A search over the biaxial strain in its plane for a target minimum direct gap of GeSb2Te3Se (single layer)

The task is to find the biaxial strain in its plane that brings the minimum direct gap of GeSb2Te3Se (single layer) to 0.586 eV, within 0.009 eV. Each run is a calculation with PBEsol in VASP 6.6.1. The choice of setting is limited. A run can be made at 0, +1, +2 and +4 % only.

A first calculation at 0 % yields 0.763 eV. The value from the first run is too high. That run used the outermost setting, so nothing lies further in that direction. We therefore turn to +1 %, and obtain 0.722 eV. On a linear estimate, the target lies at about +4.3 %. The nearest setting we can use is +4 %. There the value is 0.590 eV. The target of 0.586 eV is thus met. The search required three runs.